# Finding the biaxial strain in the (0001) plane at which CrC (WC type) reaches a given volume per atom

I looked for the biaxial strain in the (0001) plane at which the volume per atom of CrC (WC type) comes to 7.806 Å³, within 0.020 Å³, using PBEsol in VASP. Settings other than -3, -2, -1 and 0 % cannot be run.

Run one, at 0 %: 8.047 Å³. The value so far is too high. Since stretching a crystal usually gives it more volume, the next run was −1 %, which gave 7.926 Å³. The linear estimate from the last two runs is about −2.0 %. The closest setting available is −2 %, giving 7.806 Å³. This lies within the tolerance of the target, which ends the search.